Search over pressure for AlNiCu2 (F-43m). Target lattice parameter a: 5.7044 Å ± 0.0030 Å. Method WC, program SIESTA. The grid of settings is fixed at 0, 1.5, 3 and 6 GPa, so every run has to use one of these.

At 0 GPa the result is 5.7208 Å.

Current result: too high. Because pressure usually shortens the lattice parameters, 1.5 GPa is the setting to try next. The run gives 5.7058 Å. This is within tolerance of the target, so the search ends.